## Choosing the share of Zn replaced by Mg at which ZnSiN2 (P3m1) attains a required volume per atom

For ZnSiN2 (P3m1), which share of Zn replaced by Mg gives a volume per atom of 10.857 Å³, within 0.020 Å³? We answer this with calculations in Quantum ESPRESSO, using PBE. The choice of settings is limited to 0, 33.3, 66.7 and 100 %, and no further values can be calculated.

At 100 %, the starting point, the result is 11.101 Å³. With the first setting already at the limit of the range and its result too high, every remaining candidate lies on one side. Next in line is 33.3 %, with a result of 10.861 Å³. The value lies inside the tolerance, so the search finishes with two runs.